**Target minimum direct gap in crystals that contain lutetium**

The task is to find, among 13 crystals that contain lutetium, one with a minimum direct gap of 1.0 eV, within 0.1 eV. Candidates are calculated one by one with WC in FLEUR MaX-R8.1. Before these calculations, the structures had been relaxed with r2SCAN.

Already known for all candidates is the mean atomic mass, listed here:

| candidate | structure | mean atomic mass (u) |
|---|---|---|
| LuAl2BiO6 | P4/mmm | 53.39 |
| LuNbO4 | P-4m2 | 55.31 |
| Lu2CdS4 | spinel | 84.37 |
| LuScIn2N4 | P2/m | 63.20 |
| LaLuAl2O6 | P-3m1 | 46.38 |
| LaLuO3 | P-6m2 | 72.38 |
| Lu2YSc3O9 | P3m1 | 47.85 |
| LuYO3 | R-3c | 62.37 |
| NaLuS2 | R-3m | 65.52 |
| LuSiO | R-3m | 73.02 |
| LiLuO2 | I4_1/amd | 53.48 |
| Lu2BeP2S | P-6m2 | 75.49 |
| LaLuO3 | R-3c | 72.38 |

We rely on a trend seen in crystals that contain lutetium. There, the minimum direct gap is mostly smaller when the mean atomic mass is higher. The trend applies only to crystals that contain lutetium.

The search begins with LuYO3. The result is 3.0 eV. Too high. Next comes Lu2CdS4, whose mean atomic mass is higher at 84.37 u. Its result is 1.0 eV. Its result meets the target of 1.0 eV. This crystal is the answer.